A lattice parameter c of 3.750 Å, within 0.005 Å, is targeted for FeNiPdPt (Pmmm) by varying the pressure. All runs were made in UPET 0.3.1 with PET-OMat-S. Runs can only be performed at the following settings: 0, 4, 8 and 16 GPa.

Starting at 0 GPa, the result is 3.863 Å. The value so far is too high. Since pressure usually shortens the lattice parameters, the next run uses 4 GPa, which gives 3.785 Å.

The last step went the right way but not far enough, so 8 GPa is tried next. It gives 3.776 Å. A linear estimate from the last two runs puts the target at about 19.6 GPa. The closest setting available, 16 GPa, was used and gives 3.753 Å. This meets the target: at 16 GPa, 3.753 Å is obtained, after four runs in total.